The aim was to find the biaxial strain in the (010) plane for which the effective hole mass of WMoSe3S (Pmn2_1) equals 0.89 mₑ within 0.01 mₑ. All runs used PBE+D3(BJ) in GPAW 26.7.0. Calculations are available only at the following settings: -1, -0.5, 0, +0.5 and +1 %.

We began at +1 %, which yields 0.77 mₑ. The first run used the extreme setting and returned a value that was too low. This left settings on a single side of it, of which 0 % was tried next. The result was 0.83 mₑ. Drawing a straight line through the two most recent runs gives an estimate of about -1.00 %. The nearest setting available is -1 %, which yields 0.89 mₑ. The tolerance is thus satisfied, and the search terminates after three runs.

The complete set of runs is given in the following table, ordered as they were performed.

| strain (%) | hole mass (mₑ) |
|---|---|
| 1 | 0.77 |
| 0 | 0.83 |
| -1 | 0.89 |